At which pressure does the density of Ba4Ti3O10 (Cmce) reach 6.097 g/cm³, to within 0.020 g/cm³? Calculations with PET-OMat-S in UPET can answer that. The search is confined to 0, 3, 6 and 9 GPa, as these are the only settings at which runs can be made.

The first run, at 0 GPa, gives 5.789 g/cm³. It is well established that pressure raises the density. Given that the current value is too low, 3 GPa is the natural next choice, and it yields 5.949 g/cm³. Drawing a straight line through the last two results points to roughly 5.8 GPa. The closest setting on offer, 6 GPa, yields 6.088 g/cm³. That meets the target within the tolerance, so no further runs are needed.

For reference, the following table collects each run from the account above, in the order it was done.

| pressure (GPa) | density (g/cm³) |
|---|---|
| 0 | 5.789 |
| 3 | 5.949 |
| 6 | 6.088 |